For LiF (rock salt), I searched for the pressure that sets its lattice thermal conductivity at 300 K to 24.62 W/(m K), within 0.50 W/(m K), using PBEsol in ABINIT. The settings available to me were limited to 0, 3, 4.5 and 6 GPa.

At 4.5 GPa, the result is 21.31 W/(m K). Too low, but a single run does not show which way the value moves. A second run at 0 GPa gives 13.46 W/(m K). The linear estimate from the last two runs is about 6.4 GPa. The nearest setting I can use is 6 GPa, which gives 24.37 W/(m K). This falls within the tolerance, and I stopped there.